# Crystals of space group P4/mmm that contain bromine with a given density

For 13 crystals of space group P4/mmm that contain bromine, the question is which one has a density of 3.13 g/cm³ within 0.08 g/cm³. Runs use PBEsol with Quantum ESPRESSO, one crystal at a time.

The mean atomic mass is already known for each candidate:

```
candidate    mean atomic mass (u)
RbPbI2Br                   125.27
TlPbI2Br                   149.06
RbKBr2                      71.09
Cs2AgAsBr6                  92.80
Li2BrCl                     32.31
KLiBr2                      51.46
Y2PBr3                      74.75
Cs3LiIBrCl2                 85.42
Cs3RbIBrCl2                 95.24
CsNaPb2Br6                 104.97
Cs3KIBrCl2                  89.44
Cs3NaIBrCl2                 87.43
Cs2CuAsBr6                  88.37
```

Among crystals of space group P4/mmm that contain bromine, a higher mean atomic mass has mostly gone with a higher density in earlier results. The choice of the next candidate relies on this, within crystals of space group P4/mmm that contain bromine only.

First candidate: Cs2AgAsBr6, giving 4.86 g/cm³. Above target, so a lower mean atomic mass is needed. Li2BrCl, at 32.31 u, gives 2.96 g/cm³. A straight line through the last two results puts the target at a mean atomic mass of about 37.72 u. KLiBr2 comes nearest among those left (51.46 u) and gives 2.97 g/cm³. Too low: the search moves to a higher mean atomic mass, choosing Y2PBr3 (74.75 u). The result is 4.31 g/cm³. This is too high, so a crystal with a lower mean atomic mass is next: RbKBr2, with 71.09 u. It gives 3.14 g/cm³. The value lies within the tolerance, so this crystal is the answer to the search.